### Finding the pressure at which TaVWN3 (Amm2) reaches a given lattice parameter c

For TaVWN3 (Amm2), the pressure was sought at which the lattice parameter c equalled 14.7928 Å to within 0.0040 Å. The runs used r2SCAN in VASP. Only the settings 0, 1.5, 3 and 6 GPa were available for the runs.

The first run, at 1.5 GPa, gave 14.7792 Å.

The run left the value too low. As pressure usually shortens the lattice parameters, the setting was moved to 0 GPa, and the result was 14.8016 Å. No setting satisfied the tolerance. The results for the neighbouring settings 0 GPa and 1.5 GPa enclosed the target of 14.7928 Å, and the closer one was for 0 GPa, at 14.8016 Å. A straight line through both results crossed the target at about 0.6 GPa.